The search concerns 11 crystals that contain nitrogen, of which one with a band gap of 1.607 eV (within 0.100 eV) is wanted. Each band gap is calculated separately with SCAN in GPAW 26.7.0. Relaxation of the structures had been carried out beforehand with PBE.

Each candidate is listed below with its mean atomic mass, known in advance.

| candidate | structure | mean atomic mass (u) |
|---|---|---|
| NbN | WC type | 53.46 |
| YIn2N3 | Immm | 60.09 |
| YAlInN3 | Cm | 45.45 |
| Ga5InN6 | Cm | 45.62 |
| ScGaN2 | C2/m | 35.67 |
| HfTa2N3 | P-3m1 | 97.07 |
| AlGaIn2N4 | P3m1 | 47.80 |
| ZnSiN2 | R-3m | 30.37 |
| ScAl2GaN4 | Cm | 28.08 |
| GaN | wurtzite | 41.87 |
| Sc2GaN3 | P-3m1 | 33.61 |

Earlier results for crystals that contain nitrogen indicate that a higher mean atomic mass mostly comes with a smaller band gap, and the candidates are chosen with this in mind.

1. The first candidate is GaN, for which a band gap of 2.177 eV is obtained.
2. The value lies above the target. The next candidate, NbN, has a higher mean atomic mass (53.46 u) and yields 0.000 eV.
3. With a straight line through the last two results, the target is placed at a mean atomic mass of about 44.90 u. Of the candidates left, YAlInN3 is nearest, at 45.45 u, and the result is 1.575 eV.

This crystal matches the target of 1.607 eV, and the search is stopped.